W3MoSe6S2 (P3m1): the biaxial strain in the (0001) plane is sought at which the density equals 8.785 g/cm³ within 0.020 g/cm³. Runs use PBE+D3(BJ) in VASP. The available settings are limited to -1.6, -0.8, 0, +0.8 and +1.6 %.

At 0 % the result is 8.548 g/cm³. The value is too low. Since stretching a crystal usually lowers its density, the next setting is −0.8 %, which gives 8.661 g/cm³. From a straight line through the two latest results, the target is expected near −1.68 %. At −1.6 %, the nearest setting available, the result is 8.776 g/cm³. This meets the target. Result: −1.6 %, 8.776 g/cm³, after three runs.